Goal: a band gap of 2.234 eV for Ba2ZrTiO6 (Pmm2), within 0.005 eV, set by biaxial strain in the (001) plane. All runs are WC calculations in SIESTA 5.4.2. Calculations can be set up at 0, +1, +2 and +3 % and at no other settings.

At 0 %, the result is 2.307 eV.
The first run already used a setting at the end of the range, and its value came out too high. That leaves only the settings on one side of it, so the next run uses +1 %. It gives 2.270 eV.
A straight-line estimate gives about +2.0 %. The nearest setting, +2 %, yields 2.234 eV.
This is close enough to 2.234 eV. The search is complete.